For TiMo7 (C2/m), which strain along [001] under uniaxial stress brings the density to 9.85 g/cm³, within 0.01 g/cm³? Each trial is a PET-OMAD-S calculation in UPET 0.3.1. The available settings are -3, -2, -1 and 0 %. There are no runs at any other setting.

The first run is at 0 % and gives 9.77 g/cm³.

Current value: too low. The physics says that stretching a crystal usually lowers its density, so the next setting is -1 %, and it yields 9.80 g/cm³.

A linear estimate from the last two runs gives about -2.7 %. The closest available setting is -3 %, and it gives 9.85 g/cm³.

That is close enough to 9.85 g/cm³, within the tolerance, so the search ends after three runs.